### Search for the pressure that gives GeSb2Te3Se (Imm2) a target lattice parameter b

The question is at which pressure the lattice parameter b of GeSb2Te3Se (Imm2) reaches 5.99 Å, within 0.01 Å. Calculations with r2SCAN in VASP answer it. Only the settings 0, 1, 2 and 3 GPa are available for runs.

The first run is made at 0 GPa. It gives 6.07 Å. The current value is too high. It is known that pressure usually shortens the lattice parameters. The next setting is chosen on that basis. The run uses 1 GPa. It gives 6.03 Å. A linear estimate from the last two runs gives about 2.0 GPa. The closest setting available is 2 GPa. The run there gives 5.99 Å. This lies within the tolerance. The search ends after three runs.